For Si4Ge3SnC2 (Cm), the task is to tune the strain along [001] under uniaxial stress until the uniaxial stress is -1.792 GPa to within 0.300 GPa. The calculations were done with GFN1-xTB in tblite. Only -2, -1, +1 and +2 % are available as settings for the runs, so intermediate values can't be checked directly.

At -2 %, the first calculation comes out at -3.476 GPa.

As the value is too low and more stretching needs more tensile stress, the search shifts to -1 %. That run gave -1.742 GPa. This one is inside the tolerance, which ends the search.